We searched 8 crystals that contain mercury for a band gap of 1.506 eV within 0.030 eV, calculating one candidate at a time with PBE+D3(BJ) in ABINIT. The geometries come from an earlier PBE relaxation.

The mean atomic mass is already known for all candidates:

| candidate | structure | mean atomic mass (u) |
|---|---|---|
| Cd4HgS5 | I-4m2 | 81.05 |
| HgSO4 | F-43m | 49.44 |
| ZnCdHg2Te4 | I-42m | 136.17 |
| HgZnTe2 | P-4m2 | 130.29 |
| Be2HgTe2Se | I-4m2 | 92.13 |
| Cd2HgTe2Se | I-4m2 | 126.60 |
| HgCdTe2 | P-4m2 | 142.05 |
| Mg2HgTe2Se | I-4m2 | 97.23 |

Earlier results for crystals that contain mercury show that those with a higher mean atomic mass mostly have a smaller band gap, which guides the choice. The search begins with Mg2HgTe2Se, at 0.718 eV. Too low. Next is HgSO4, with the lower mean atomic mass of 49.44 u, giving 1.515 eV. The result is within tolerance, so this is the crystal sought, and the search ends after two runs.